## A crystal with a chosen effective hole mass among crystals of space group R-3 that contain oxygen

Using PBE in CP2K 2026.2, we calculate the effective hole mass of 9 crystals of space group R-3 that contain oxygen one after another until one reaches 1.778 mₑ within 0.060 mₑ.

Earlier calculations provide the minimum direct gap for every candidate, as the following table shows.

| candidate | minimum direct gap (eV) |
|---|---|
| La2ScAlO6 | 4.58 |
| Na2MoSnO6 | 2.19 |
| SnPbB2O6 | 3.51 |
| CaSnB2O6 | 3.90 |
| LiBiO3 | 1.25 |
| MgHfB2O6 | 5.16 |
| Na2TaSbO6 | 2.77 |
| Li2NbVO6 | 1.36 |
| LiNbO3 | 3.97 |

Earlier results for crystals of space group R-3 that contain oxygen show that those with a larger minimum direct gap mostly have a smaller effective hole mass, and this trend guides the choice among the candidates. The search begins with La2ScAlO6, which yields 1.000 mₑ. The value falls short of the target, and we choose SnPbB2O6, whose minimum direct gap is smaller at 3.51 eV. It gives 1.868 mₑ. A linear estimate from the last two points suggests a minimum direct gap near 3.62 eV. The closest remaining candidate is CaSnB2O6, at 3.90 eV, giving 2.919 mₑ. Contrary to the rule of thumb, CaSnB2O6 lands further from the target, which shows that minimum direct gap is not all that counts. The search goes on. To bring the value down, we select LiNbO3, whose minimum direct gap of 3.97 eV is larger, and obtain 1.808 mₑ. The result identifies this crystal as the one sought.